Target volume per atom for GeSn (C2/m): search over the biaxial strain in the (010) plane

It is to be determined at which biaxial strain in the (010) plane a volume per atom of 22.29 Å³ ± 0.07 Å³ is obtained for GeSn (C2/m). r2SCAN calculations are run in VASP for this. Runs can be performed at the following settings only: -3.6, -2.4, -1.2 and 0 %.

A starting run at 0 % yields 23.17 Å³. Because stretching a crystal usually gives it more volume, a value that is too high indicates on which side the next setting should lie. The setting -1.2 % was taken and yielded 22.73 Å³. About -2.4 % is obtained as a linear estimate from the last two runs. -2.4 % is the nearest setting available, and 22.26 Å³ is found there. With this, the target of 22.29 Å³ is met within the tolerance, and the search is ended.